A minimum direct gap of 1.085 eV, within 0.060 eV, is sought among 9 crystals of space group P3m1. Candidates are calculated one after another with WC in SIESTA. The calculations used structures relaxed beforehand with PBEsol. The mean atomic mass is already available for each candidate. It is shown in the table.

| candidate | mean atomic mass (u) |
|---|---|
| LaYAl2O6 | 37.78 |
| Ga3AlAs4 | 66.98 |
| Sr3SiS | 64.60 |
| LaYIn2O6 | 55.35 |
| GeSn2Te2Se | 107.37 |
| TiSiC2 | 24.99 |
| HfSiC2 | 57.65 |
| Y3AlN4 | 43.72 |
| LaYGa2O6 | 46.33 |

For crystals of space group P3m1, earlier results link a higher mean atomic mass with a smaller minimum direct gap in most cases. The choice of the next candidate followed this rule.

First, LaYIn2O6 is tried. It gives a minimum direct gap of 1.581 eV. This lies above the target. A higher mean atomic mass is needed. Sr3SiS has 64.60 u and gives 0.686 eV. The last two results define a straight line. It reaches the target near a mean atomic mass of 60.48 u. HfSiC2, with 57.65 u, is closest. It yields 1.033 eV. This crystal is the one sought. The search needed three runs in total.